## Looking through crystals of three elements for the right effective hole mass

Which of these 10 crystals of three elements has an effective hole mass of 2.5 mₑ, within 0.1 mₑ? We calculate the effective hole mass one candidate at a time with r2SCAN in VASP.

The table below collects the band gap of each candidate, taken from earlier calculations.

| candidate | structure | band gap (eV) |
|---|---|---|
| InBN2 | P-4m2 | 1.12 |
| Y2Te2Se | P-6m2 | 0.91 |
| K3SbS4 | I-43m | 2.67 |
| CdHgS2 | R3m | 0.50 |
| Ga2Te2Se | Cc | 1.59 |
| K2ZrO3 | Pnma | 4.37 |
| ScNbO4 | I4_1/a | 3.81 |
| Sr2SnO4 | I4/mmm | 3.53 |
| Au3AsS3 | R3m | 0.74 |
| BiSeBr | Pnma | 1.94 |

In earlier results for crystals of three elements, those with a larger band gap have tended to show a larger effective hole mass, and we use that to choose the next candidate.

We began with CdHgS2, whose effective hole mass comes out at 0.2 mₑ.

The value is too low, so we went for K2ZrO3, which has a larger band gap of 4.37 eV. It gives 2.4 mₑ.

That matches the target of 2.5 mₑ, so this crystal is our answer and the search is done.